The search covers 15 films that contain germanium, looking for an ionisation energy of 8.21 eV within 0.10 eV. I calculated the ionisation energy for one candidate at a time, with PBEsol in CP2K. Previous calculations provide the mean nearest-neighbour distance of all candidates, as follows:

```
candidate           crystal structure                     film  mean nearest-neighbour distance (Å)
CdGeAs2(110)                    I-42d                    8.4 Å                                2.491
GeSnO4(010)                      Cmmm                   13.3 Å                                1.958
Si2GeC(11-20)                     R3m                    3.4 Å                                1.943
Ge4SnTe2S3(11-20)                 R3m                    8.1 Å                                2.561
GeS2(110)                       I-42d                   13.8 Å                                2.204
GeTe(11-20)                       R3m                    6.2 Å                                2.708
GePbTe2(100)                        –  12 Å, Pb at the surface                                3.014
ZnGeN2(100)                    Pna2_1                    8.1 Å                                1.851
GeSb2Te2Se2(10-11)               R-3m                   10.6 Å                                2.754
Sc2GeTe4(100)                   I-4m2                    5.9 Å                                2.777
ZrGeO4(001)                    I4_1/a                   10.5 Å                                1.851
HfGeO4(100)                      Cmmm                   12.9 Å                                1.918
GeSnTeSe(11-20)                   R3m                   10.5 Å                                2.709
GeO2(0001)                     P3_221                    9.5 Å                                1.756
GeSnN2(010)                      Ima2                   11.5 Å                                1.954
```

Among films that contain germanium, a larger mean nearest-neighbour distance has mostly gone with a lower ionisation energy in earlier results. I used that to guide the choice.

The first candidate is GeSb2Te2Se2(10-11), and its ionisation energy comes out at 4.68 eV.

Too low, so the next choice is a crystal whose mean nearest-neighbour distance is smaller. That is GeO2(0001), at 1.756 Å, and it comes out at 8.25 eV.

This is close enough to the target of 8.21 eV, so the search ends here, after two runs.